## Screening crystals of four elements for a target band gap

The question was which of 11 crystals of four elements had a band gap of 1.637 eV, within 0.100 eV. The band gap was calculated with HSE06@PBE in GPAW, one candidate at a time. The calculations started from structures that had already been relaxed with r2SCAN. Before the search, the mean atomic mass of every candidate was available. These values are listed in the table that follows.

| candidate | mean atomic mass (u) |
|---|---|
| MgCdS2O8 (Amm2) | 27.4 |
| Ga3InTl4Se8 (P-42m) | 110.8 |
| GePbTeS (R3m) | 109.9 |
| NaLaSn2O6 (Imm2) | 49.5 |
| CdPbSeS (P6_3mc) | 107.7 |
| Hf2SnPbO6 (Amm2) | 77.9 |
| Cs2Sn2Br3Cl3 (Pmm2) | 84.9 |
| BaLaAlO4 (I4mm) | 52.5 |
| TaBi2SbO8 (Cmmm) | 70.7 |
| Mg2Cd3Hg3Te8 (P222) | 125.5 |
| AlGaCdS4 (I-4) | 48.2 |

Earlier results for crystals of four elements had shown that those with a higher mean atomic mass mostly had a smaller band gap, and this guided the choice. A first calculation, for GePbTeS, gave a band gap of 1.000 eV. As the value was below the target, CdPbSeS was calculated next, having a lower mean atomic mass, 107.7 u. It gave 1.694 eV. The crystal examined last was accordingly the one being looked for.